The aim is to find, among 12 crystals that contain phosphorus, one with an effective hole mass of 4.564 mₑ (tolerance 0.020 mₑ). Each candidate is calculated in turn with LDA in SIESTA. Geometries come from an earlier relaxation with PBEsol.

Known band gaps from earlier calculations, per candidate:

| candidate | structure | band gap (eV) |
|---|---|---|
| Ga2BP3 | P3m1 | 0.766 |
| AlGa2P3 | P3m1 | 1.476 |
| Sc2AlGa3PN5 | P3 | 2.234 |
| Al2In2SbAsP2 | Pm | 0.364 |
| AlGa4P5 | R3m | 1.450 |
| In6AsPO8 | P23 | 0.308 |
| AlGaInP3 | P3m1 | 1.002 |
| Al3GaInAs2P3 | Pm | 0.960 |
| GaIn2P3 | P3m1 | 0.531 |
| AlGa5P6 | P3m1 | 1.298 |
| Al4GaAs2P3 | Cm | 1.186 |
| Na6AsPO8 | P23 | 3.208 |

Among crystals that contain phosphorus, a larger band gap has mostly gone with a larger effective hole mass in earlier results, so the search uses that.

First candidate: In6AsPO8, with an effective hole mass of 0.240 mₑ. Too low. Moving to a larger band gap, I ran Na6AsPO8 (band gap 3.208 eV) and got 4.553 mₑ. This crystal meets the target within the tolerance. Total: two runs.